The aim was to find which of 12 crystals of space group P-6m2 that contain silver had an elastic constant C44 of 20.36 GPa, within 0.90 GPa. The elastic constant C44 was calculated for one candidate at a time with PET-OMAD-S in UPET 0.3.1.

Values of the volume per atom from earlier calculations are given below for all candidates.

| candidate | volume per atom (Å³) |
|---|---|
| TiTaAg2 | 16.73 |
| Ba2Ag2CS | 23.05 |
| Li2AgAuSn2 | 18.98 |
| Al2CuAg | 14.75 |
| BaAgAs | 27.08 |
| AgAu2Sn | 21.14 |
| Al3Ag | 16.25 |
| Mg2Cd3Ag3 | 18.36 |
| InCuAg2 | 16.98 |
| In2Ag3Au3 | 17.79 |
| Ag6RhIr | 15.86 |
| Cu2AgSn | 17.28 |

Earlier results for crystals of space group P-6m2 that contain silver showed that those with a larger volume per atom mostly had a lower elastic constant C44. This guided the choice of candidates.

1. First, Al2CuAg was calculated: 29.88 GPa.
2. Being too high, the result pointed to a larger volume per atom. In2Ag3Au3 (17.79 Å³) was calculated next and gave 29.18 GPa.
3. Too high, so the search moved to a larger volume per atom, choosing AgAu2Sn at 21.14 Å³. It gave 29.83 GPa.
4. With AgAu2Sn, the result moved away from the target despite its volume per atom. The rule of thumb did not hold here, and the search went on. Being too high, the result pointed to a larger volume per atom. Ba2Ag2CS (23.05 Å³) was calculated next and gave 22.56 GPa.
5. Since the value exceeded the target, BaAgAs, with its larger volume per atom of 27.08 Å³, was taken next, giving 20.07 GPa.

This crystal met the target within the tolerance, so the search ended here.